Volume per atom of PbSO3 (P2_1/m) as a function of biaxial strain in the (010) plane

The aim is to find the biaxial strain in the (010) plane at which PbSO3 (P2_1/m) has a volume per atom of 15.054 Å³, within 0.020 Å³. Method: PET-MAD-S 1.6 in UPET. The search is limited to 0, +0.75, +1.5 and +2.25 %, as runs at other settings are not possible.

Starting at 0 % gives 14.767 Å³. The current value is too low. It is known that stretching a crystal usually gives it more volume. This points to +1.5 %, and the run there gives 15.046 Å³. Close enough to the target. Search finished after two runs.